The biaxial strain in the (001) plane at which the volume per atom of TaNbW2 (Pmmm) reaches 16.374 Å³, within 0.030 Å³, was sought by calculations at the vdW-DF-cx level with SIESTA. Calculations can be performed only at the following settings: -1.5, 0, +1.5 and +3 %.

At +1.5 %, a value of 16.823 Å³ was obtained in the first run. A value that is too high has been obtained up to this point. Since stretching a crystal usually gives it more volume, the setting -1.5 % is selected next, and the result is 16.390 Å³. This lies within the tolerance, and the search is ended.